Finding the pressure that gives AlNi (CsCl type) the wanted maximum zone-centre phonon frequency without LO shift

At which pressure does the maximum zone-centre phonon frequency without LO shift of AlNi (CsCl type) reach 318 cm⁻¹, within 1 cm⁻¹? To answer this, we ran LDA calculations in GPAW 26.7.0. The available runs cover 0, 1.5, 3 and 4.5 GPa, and nothing in between or beyond.

A first calculation at 0 GPa comes out at 309 cm⁻¹. At the end of the range, the first run gave a value that is too low. That leaves settings on one side only. Next is 1.5 GPa, which gives 314 cm⁻¹.

Drawing a straight line through the last two results puts the target near 2.7 GPa. The nearest setting we can use is 3 GPa, with a result of 319 cm⁻¹. This lands within the tolerance around the target of 318 cm⁻¹, so no further runs are needed.